Tuning the minimum direct gap of ZnHgSeS (P3m1) through the thickness of a film with (11-20) faces

Using CP2K with PBEsol, we search for the thickness of a film with (11-20) faces at which the minimum direct gap of ZnHgSeS (P3m1) equals 1.10 eV to within 0.05 eV. The settings open to us are limited to 4, 6.1, 8.1 and 10.1 Å, so only these can be considered.

We start with 4 Å and obtain 2.18 eV. Too high at the first, end-of-range setting. That leaves settings on one side only. The next, 8.1 Å, gives 1.37 eV. The last step went the right way but not far enough, so we go further, to 10.1 Å. This gives 1.11 eV. The result is within the tolerance of the target value, so no further runs are needed. In total the search took three runs.

For reference, here are all of these runs again, in the order in which they were made.

| thickness (Å) | minimum direct gap (eV) |
|---|---|
| 4 | 2.18 |
| 8.1 | 1.37 |
| 10.1 | 1.11 |